## Adjusting share of Mg replaced by Ca to reach a target lattice parameter a in MgSe (zinc blende)

Target for this search: a lattice parameter a of 6.518 Å for MgSe (zinc blende), within 0.030 Å, set by choosing the share of Mg replaced by Ca. The runs are done with MACE-MPA-0 in MACE. Runs are possible only at the following settings: 0, 16.7, 66.7, 83.3 and 100 %.

The first run, at 66.7 %, gives 6.395 Å.

That is too low, and one run does not show which way to go, so a second run follows at 83.3 %. It gives 6.515 Å.

With this result inside the tolerance, no further runs are needed.